**Finding the thickness of a hydrogen-capped film with (111) faces that gives Si (diamond) the wanted minimum direct gap**

We want to find the thickness of a hydrogen-capped film with (111) faces at which Si (diamond) has a minimum direct gap of 1.619 eV, within 0.009 eV. The runs are done with LDA (VWN) in FLEUR MaX-R8.1. The crystal structures had been relaxed with PBEsol before these calculations. Keep in mind that calculations are available only at 9.4, 12.6, 15.7 and 18.8 Å, so the answer has to be one of these settings.

At 18.8 Å, the first calculation yields 1.527 eV. A value that is too low at an extreme setting leaves only one direction open. Accordingly, 12.6 Å was examined next, and it gave 1.619 eV. That is close enough to the target of 1.619 eV, and the search ends after two runs.